The volume per atom of crystals of space group P-6m2 that contain phosphorus: locating a match

Which of 12 crystals of space group P-6m2 that contain phosphorus has a volume per atom of 28.9 Å³, within 0.5 Å³? We calculate the volume per atom one candidate at a time with LDA in VASP 6.6.1. For each candidate, the mean atomic mass is already known:

```
candidate  mean atomic mass (u)
CsBa2PI2                 115.39
NbPBr                     67.93
LiCo6P4                   44.04
YZn3As2P                  66.55
ReMoP2Cl2                 69.17
Al2PN                     24.74
CdHgPF                    90.74
Sc2GaP3                   42.09
BP                        20.89
ZnCdPF                    56.94
Cd3BiAs2P                103.86
Y4P2S3                    57.08
```

For crystals of space group P-6m2 that contain phosphorus, earlier results link a higher mean atomic mass mostly to a larger volume per atom. We pick candidates with this in mind.

1. A first calculation for LiCo6P4 yields 10.6 Å³.
2. That is too low, so we take a crystal with a higher mean atomic mass: Cd3BiAs2P, with 103.86 u. It gives 28.9 Å³.

That matches the target 28.9 Å³ within the tolerance, and the search stops at this crystal after two runs.